## Finding a crystal with a given ionisation energy among films that contain nitrogen

Goal: an ionisation energy of 4.54 eV, within 0.09 eV. Candidates: 14 films that contain nitrogen. Method: PBEsol in Quantum ESPRESSO, one candidate per run.

Each candidate has a known mean nearest-neighbour distance from earlier calculations. See the table.

| candidate | crystal structure | film | mean nearest-neighbour distance (Å) |
|---|---|---|---|
| Sr3AlN3(0001) | P6_3/m | 8.0 Å | 2.1564 |
| MgSiN2(100) | Pna2_1 | 10.6 Å | 1.7815 |
| MgZnNF(11-20) | P-6m2 | 7.0 Å | 1.9441 |
| ScInN2(11-20) | R-3m | 9.8 Å | 2.1507 |
| GaIn3N4(010) | Cm | 3.4 Å | 1.9436 |
| ZnSiN2(11-20) | R3m | 7.6 Å | 1.7596 |
| YSc4N5(110) | I4/mmm | 4.6 Å | 2.1305 |
| GaBN2(11-20) | R3m | 8.6 Å | 1.6052 |
| AlIn3N4(11-20) | P3m1 | 3.4 Å | 1.9483 |
| Ga5In3Bi2N10(11-20) | – | 8 Å, Bi at the surface | 1.9685 |
| Al3Ga2B5N10(11-20) | – | 7 Å, Ga at the surface | 1.5934 |
| YAlN2(11-20) | P3m1 | 6.9 Å | 1.9652 |
| MgTiIn2N4(11-20) | P-6m2 | 5.3 Å | 2.0067 |
| ZnPbPN(11-20) | P3m1 | 3.8 Å | 2.0625 |

We choose by mean nearest-neighbour distance. For films that contain nitrogen, a larger mean nearest-neighbour distance has mostly gone with a lower ionisation energy.

1. We begin with GaIn3N4(010) and get 5.42 eV.
2. This is too high, so we need a larger mean nearest-neighbour distance. ScInN2(11-20) has 2.1507 Å. Its result is 4.26 eV.
3. A straight line through the last two results puts the target at a mean nearest-neighbour distance of about 2.1007 Å. Of those left, YSc4N5(110) comes nearest, with 2.1305 Å. It gives 3.00 eV.
4. The result for YSc4N5(110) moved away from the target. This goes against the rule of thumb. So the mean nearest-neighbour distance is not all that counts. The search goes on. As the value falls short of the target, a crystal with a smaller mean nearest-neighbour distance is chosen next. This is MgZnNF(11-20), at 1.9441 Å, and the result is 4.59 eV.

This is the crystal we were looking for.